**B6P (R-3m): setting the density with the pressure**

At what pressure does the density of B6P (R-3m) come to 2.572 g/cm³, within 0.004 g/cm³? Calculations with MACE-MPA-0 in MACE 0.3.16 answer this. The available settings are limited to 0, 1.5, 3 and 4.5 GPa.

The first calculation is done at 0 GPa. It comes out at 2.518 g/cm³.

Our current value is too low, and pressure raises the density. The search therefore moves to 3 GPa, which gives 2.573 g/cm³.

The result is close enough to the target, so we are done after two runs.